This section searches 13 crystals that contain copper for a maximum zone-centre phonon frequency without LO shift of 502.5 cm⁻¹, within 10.0 cm⁻¹. Each candidate is calculated in turn with PET-OMat-S in UPET.

Earlier calculations give the volume per atom for every candidate. They are listed below.

| candidate | structure | volume per atom (Å³) |
|---|---|---|
| Ba2CuB6O12 | R-3 | 11.92 |
| CuPtSn2 | Pnnm | 20.00 |
| Al4CuRu | P4/mmm | 16.64 |
| La2ZnCu2Sn | Pc | 23.16 |
| CuSn4 | I4/mmm | 24.47 |
| MgTiCu2O4 | P-6m2 | 11.53 |
| CuRhSbAs | P3m1 | 18.23 |
| CuAgPt | half-Heusler | 17.05 |
| TlCuSe2 | I-42d | 26.57 |
| CoCu2 | I4/mmm | 11.52 |
| TiNbCu | P4/nmm | 15.73 |
| Ti3Ga2Cu3B | Amm2 | 13.75 |
| GaCu7 | Fm-3m | 12.18 |

Within crystals that contain copper, the maximum zone-centre phonon frequency without LO shift is mostly lower where the volume per atom is larger. This rule from earlier results directs the search.

The first candidate is La2ZnCu2Sn. Its maximum zone-centre phonon frequency without LO shift comes out as 213.1 cm⁻¹. The value is below the target. The next candidate should have a smaller volume per atom. CuRhSbAs has 18.23 Å³, and it gives 229.8 cm⁻¹. The result is too low. So the search turns to a smaller volume per atom. The choice is Ti3Ga2Cu3B, at 13.75 Å³. Its result is 495.4 cm⁻¹. The tolerance is met. The search ends after three runs.